### What biaxial strain in the (0001) plane gives TaNbW2Se4S4 (P-6m2) the volume per atom we want?

The question here is which biaxial strain in the (0001) plane brings the volume per atom of TaNbW2Se4S4 (P-6m2) to 18.743 Å³, within 0.050 Å³. We answer it with PBE+D3(BJ) calculations in the unnamed plane-wave code. Results can be obtained for -1.6, -0.8, 0, +0.8 and +1.6 % and nothing in between.

We start at +1.6 % and get 19.804 Å³. Physics gives a clear hint here, since stretching a crystal usually gives it more volume. As the value so far is too high, the next step is 0 %, which yields 19.256 Å³.

The last two runs, joined by a straight line, reach the target at roughly -1.50 %. So the next run is at -1.6 %, the nearest setting available, giving 18.710 Å³. This meets the target of 18.743 Å³ within the tolerance, so no further runs are needed. In all, the search took three runs.